This search looked for a crystal among 9 crystals that contain selenium whose band gap came to 2.379 eV within 0.100 eV, calculating each candidate in turn with LDA in VASP. Structural relaxation had been carried out earlier with a different method, r2SCAN.

The table below gave the known mean atomic mass of each candidate.

```
candidate           mean atomic mass (u)
SnSe2O6 (Pa-3)                        41
MgInAsSe (R3m)                        73
TiSe2 (I4_1/amd)                      69
Mg2SeS (P3m1)                         40
Cd3HgSe4 (R-3m)                      107
TeSe3 (Cmmm)                          91
Mg6Se5S (P-62m)                       48
Sr2CdSe2F2 (P-4m2)                    69
Cu2ZnSnSe4 (I-4)                      78
```

Among crystals that contain selenium, a higher mean atomic mass had mostly gone with a smaller band gap in earlier results, and the candidates were chosen accordingly.

The first candidate, TeSe3, gave a band gap of 0.000 eV. The result fell short of the target, and Mg6Se5S, whose mean atomic mass was 48 u, was chosen for its lower mean atomic mass. It gave 2.320 eV. The result matched the target of 2.379 eV within the tolerance, so this crystal was the one sought.